Locating a target value of minimum direct gap among crystals of space group I-4m2 that contain selenium

We sought, among 9 crystals of space group I-4m2 that contain selenium, a crystal with a minimum direct gap of 0.999 eV, within 0.060 eV. The minimum direct gap was calculated for one candidate at a time with LDA in GPAW 26.7.0.

Earlier calculations provide the mean nearest-neighbour distance for every candidate. These values are collected in the following table.

```
candidate   mean nearest-neighbour distance (Å)
Zn2BeSe3                                 2.3176
Zn2CdSeS2                                2.3542
Sc2SeS2                                  2.4733
Zn2CdSe3                                 2.4440
Zn2HgTe2Se                               2.5528
Zn2CdTe2Se                               2.5484
Sc2SeO2                                  2.1200
MgZn2SeS2                                2.3439
BeCd2Se3                                 2.4244
```

Earlier results for crystals of space group I-4m2 that contain selenium show that those with a larger mean nearest-neighbour distance mostly have a smaller minimum direct gap, and this trend was used to guide the choice of candidates.

1. The first candidate is Zn2CdTe2Se, for which the minimum direct gap comes out at 0.792 eV.
2. This is too low, so a crystal with a smaller mean nearest-neighbour distance was chosen next: Sc2SeS2, with a mean nearest-neighbour distance of 2.4733 Å. It gives 0.369 eV.
3. Contrary to the expected trend, Sc2SeS2 moves the result away from the target, so the mean nearest-neighbour distance cannot be the sole guide. As the result falls short of the target, we turned to MgZn2SeS2, whose mean nearest-neighbour distance is smaller (2.3439 Å). The calculated value is 1.973 eV.
4. A linear estimate from the two most recent results places the target near a mean nearest-neighbour distance of 2.4225 Å. The nearest remaining candidate is BeCd2Se3, with 2.4244 Å, which yields 1.015 eV.

Its value matches the target of 0.999 eV within the tolerance, so this is the crystal being looked for.